Which of the single layers has the wanted ionisation energy

Among 12 single layers, one is sought whose ionisation energy lies within 0.09 eV of 5.26 eV. Candidates are calculated one after the other, using PBE in CP2K 2026.2. Structures were relaxed beforehand with PBEsol. Earlier calculations give the band gap of each candidate. They are listed below.

| candidate | band gap (eV) |
|---|---|
| As4Se5S | 0.73 |
| YClO | 5.14 |
| BiCl3 | 3.39 |
| AsCl3 | 3.00 |
| Bi4Se5S | 0.88 |
| NiHgCl4 | 1.54 |
| ZrS2 | 1.10 |
| NbSeSBr2 | 1.47 |
| SbCl3 | 2.80 |
| Sc6Te2Se3S4 | 1.23 |
| NbSeSI2 | 1.38 |
| Li3Ga2InS6 | 2.48 |

Among single layers, those with a larger band gap mostly have a higher ionisation energy. The search uses this as a guide. First candidate: ZrS2, with an ionisation energy of 6.59 eV. Above the target. The search turns to As4Se5S, whose band gap is 0.73 eV, a smaller value. Its result is 5.31 eV. The search ends with this crystal, after two runs. Its result is within the tolerance.